# Tuning the volume per atom of Na2Nb3S6 (R32) by varying the strain along [0001] under uniaxial stress

In this example, the strain along [0001] under uniaxial stress is sought at which the volume per atom of Na2Nb3S6 (R32) reaches 19.800 Å³, within 0.020 Å³. The question is answered by calculations with PET-MAD-S 1.6 in UPET 0.3.1. Runs are restricted to a fixed set of settings, namely -1, 0, +1 and +2 %.

The search is started at 0 %, where 19.651 Å³ is obtained.
A value that is too low has been obtained. As stretching a crystal usually gives it more volume, the next run is made at +1 %. This run yields 19.810 Å³.
The required accuracy has been reached, and the search is finished with two runs.